### Identifying a crystal with the target minimum optical phonon frequency among crystals of the Cu3Au type

The aim is to find, among 12 crystals of the Cu3Au type, a crystal whose minimum optical phonon frequency is within 5.00 cm⁻¹ of 110.70 cm⁻¹. Each candidate is calculated in turn with PET-OMAD-S in UPET. Each candidate's mean atomic mass, already known, is listed in the table.

| candidate | mean atomic mass (u) |
|---|---|
| LuGa3 | 96.0 |
| NbCo3 | 67.4 |
| AgMo3 | 98.9 |
| La3Sn | 133.9 |
| MgAg3 | 87.0 |
| ScAl3 | 31.5 |
| NiCu3 | 62.3 |
| LuIn3 | 129.9 |
| Ag3Sn | 110.6 |
| ZrGa3 | 75.1 |
| ScIn3 | 97.4 |
| LuAl3 | 64.0 |

Previous results for crystals of the Cu3Au type link a higher mean atomic mass mostly to a lower minimum optical phonon frequency, and the choice is based on this.

For the first candidate, LuGa3, the minimum optical phonon frequency is 41.76 cm⁻¹. Too low. The next candidate has a lower mean atomic mass: NiCu3, at 62.3 u, gives 177.45 cm⁻¹. A linear estimate from the last two results places the target at a mean atomic mass of about 78.9 u. The closest remaining candidate is ZrGa3, at 75.1 u, which gives 107.22 cm⁻¹. The search therefore ends here, with this crystal as the one sought.